CdSi2SnO6 (C2/c): setting the volume per atom by adjusting the biaxial strain in the (001) plane

You wanted to know what biaxial strain in the (001) plane brings the volume per atom of CdSi2SnO6 (C2/c) to 12.950 Å³, give or take 0.050 Å³. I ran r2SCAN calculations in VASP to find out. The set-up only allows runs at -2.4, -1.2, 0, +1.2 and +2.4 %, so I can't check any intermediate values.

I started at 0 %, which gave 12.857 Å³.
Because stretching a crystal usually gives it more volume, a value that is too low tells you which side of the range to search. I therefore went to +2.4 % and got 13.319 Å³.
As the target is bracketed by the runs at 0 % and +2.4 %, I chose a point in between, +1.2 %, which gave 13.090 Å³.
None of the available settings gets within the tolerance. The target of 12.950 Å³ sits between the results for 0 % and +1.2 %, adjacent settings, and the better of them is 0 % with 12.857 Å³. A linear interpolation suggests the target would be reached at about +0.5 %.